**Screening crystals that contain magnesium by minimum direct gap**

The question is which of these 11 crystals that contain magnesium has a minimum direct gap of 6.9 eV, within 0.2 eV. The minimum direct gap is calculated with PBE0@PBE in GPAW, one candidate at a time. These runs start from structures that had already been relaxed with PBEsol.

Here is the mean atomic mass for all candidates, which was known beforehand.

<table>
<tr><th>candidate</th><th>mean atomic mass (u)</th></tr>
<tr><td>MgWO4 (I4_1/amd)</td><td>45</td></tr>
<tr><td>CaMgTe2 (P3m1)</td><td>80</td></tr>
<tr><td>Mg2Cd4Te3S3 (P3m1)</td><td>81</td></tr>
<tr><td>Mg3ZnSn2O8 (R-3m)</td><td>36</td></tr>
<tr><td>CaMgC2O6 (R-3)</td><td>18</td></tr>
<tr><td>Mg3CdF8 (Cmmm)</td><td>28</td></tr>
<tr><td>MgZn2SeS2 (P3m1)</td><td>50</td></tr>
<tr><td>MgZnTe2 (Cm)</td><td>86</td></tr>
<tr><td>MgZnO2 (P4/mmm)</td><td>30</td></tr>
<tr><td>CsMgCl3 (P6_3/mmc)</td><td>53</td></tr>
<tr><td>LiMgSb (half-Heusler)</td><td>51</td></tr>
</table>

In earlier results for crystals that contain magnesium, the mean atomic mass and the minimum direct gap mostly move in opposite directions. A higher mean atomic mass therefore points to a smaller minimum direct gap, and that guides the choice. First up is Mg3CdF8. Its minimum direct gap comes out at 8.3 eV. That is too high, so the next pick has a higher mean atomic mass: MgWO4, with 45 u. It gives 6.9 eV. After two runs, the target is met by MgWO4 with 6.9 eV.